At what share of Sb replaced by Bi does the band gap of Sb2Se3 (single layer) come to 0.905 eV, within 0.020 eV? Calculations with PBE+D3(BJ) in CP2K 2026.2 answer this. Structural relaxation preceded the calculations and was done with PBEsol. The runs are restricted to 0, 16.7, 66.7, 83.3 and 100 %.

Initially, at 0 %, the value is 0.544 eV. The next run uses 66.7 % and gives 0.700 eV. It lies on the only remaining side, because the first run, at an extreme setting, was too low. Continuing in the same direction to 83.3 % gives 0.793 eV. Going further in the same direction, the run at 100 % gives 0.893 eV. As this lies within the tolerance, no further runs are needed. The search took four runs.